**Finding the biaxial strain in the (0001) plane that gives WMoTe2S2 (P-6m2) the in-plane stress we want**

We now use VASP and rVV10 to find out at what biaxial strain in the (0001) plane the in-plane stress of WMoTe2S2 (P-6m2) comes to −3.144 GPa, allowing a tolerance of 0.300 GPa. We are limited to a fixed set of settings here, namely -1.6, -0.8, +0.8 and +1.6 %, so no other values can be chosen.

We begin at −0.8 %, which gives −1.451 GPa. So far the value is too high. Since more stretching needs more tensile stress, the next setting to try is −1.6 %, which gives −3.170 GPa. This is within the tolerance, so the search ends here.